We look for a crystal among 14 crystals of space group R3m whose maximum zone-centre phonon frequency without LO shift is 166.1 cm⁻¹, to within 30.0 cm⁻¹. Each candidate is calculated separately with SevenNet-l3i5, using SevenNet 0.13.0. The following table gives the known mean atomic mass of the candidates.

<table>
<tr><th>candidate</th><th>mean atomic mass (u)</th></tr>
<tr><td>Li3SbTe3S</td><td>70</td></tr>
<tr><td>InAg2AuPd</td><td>127</td></tr>
<tr><td>Co2NiIrSi8</td><td>49</td></tr>
<tr><td>MgRhP2</td><td>47</td></tr>
<tr><td>Al2Cd4CuIr</td><td>95</td></tr>
<tr><td>HfNbSiC</td><td>78</td></tr>
<tr><td>ScZnAlO4</td><td>29</td></tr>
<tr><td>CaZrAu2Sn2</td><td>127</td></tr>
<tr><td>Zr2Hf3C4N</td><td>78</td></tr>
<tr><td>InBN2</td><td>38</td></tr>
<tr><td>Si7GeC8</td><td>23</td></tr>
<tr><td>Mg2Zn3TeSe4</td><td>69</td></tr>
<tr><td>Mg2Zn5SeS6</td><td>46</td></tr>
<tr><td>MgZnO2</td><td>30</td></tr>
</table>

The choice is guided by earlier results for crystals of space group R3m. In those, crystals with a higher mean atomic mass mostly show a lower maximum zone-centre phonon frequency without LO shift. Run 1: Co2NiIrSi8, which gives 405.2 cm⁻¹. Too high. The next candidate should have a higher mean atomic mass, so we take HfNbSiC, whose mean atomic mass is 78 u. Result: 542.6 cm⁻¹. Contrary to the rule of thumb, HfNbSiC took us further from the target. The mean atomic mass evidently does not decide everything, and the search goes on. We are above the target and go to a higher mean atomic mass: the calculation for InAg2AuPd, with a mean atomic mass of 127 u, yields 183.5 cm⁻¹. That meets the target of 166.1 cm⁻¹, so the search stops with this crystal.